Which of the crystals of two elements has the wanted band gap

The task is to find, among 10 crystals of two elements, one with a band gap of 1.15 eV, within 0.20 eV. Candidates are calculated one by one with PBE0+SOC in the unnamed code.

Already known for all candidates is the mean atomic mass, listed here:

| candidate | structure | mean atomic mass (u) |
|---|---|---|
| YSb | rock salt | 105.33 |
| LaS | rock salt | 85.48 |
| GeO2 | rutile | 34.88 |
| TlI | CsCl type | 165.64 |
| BaS3 | P-42_1m | 58.38 |
| Sb2Te3 | tetradymite | 125.26 |
| Ga2O3 | corundum | 37.49 |
| Li2Se | antifluorite | 30.95 |
| InN | wurtzite | 64.41 |
| BAs | zinc blende | 42.87 |

Among crystals of two elements, those with a higher mean atomic mass mostly have a smaller band gap. We use this trend to choose the next candidate. The first candidate is BAs. Its band gap comes out at 2.75 eV. The result is above the target, so we pick a crystal with a higher mean atomic mass. This is LaS, with 85.48 u. It yields 0.00 eV. Drawing a straight line through the last two points gives a mean atomic mass near 67.66 u. InN, at 64.41 u, is the nearest remaining choice. It yields 1.28 eV. The result matches the target within the tolerance. The search ends with this crystal after three runs.